The aim is to locate the share of Mn replaced by Ti for which the mean nearest-neighbour distance of MnB2 (P6/mmm) comes to 1.8759 Å within 0.0040 Å, using MACE-MPA-0 in MACE. We can run the calculation at 0, 33.3, 66.7 and 100 % and at no other setting.

At 33.3 %, the first result is 1.8958 Å. That is too high, and since a single run does not show which way to go, a second run was made at 100 %, giving 1.9602 Å.

From a straight line through the last two runs, the target should be met at around 13 %. The closest setting is 0 %, and it gives 1.8786 Å. The result is within the tolerance, which ends the search after three runs.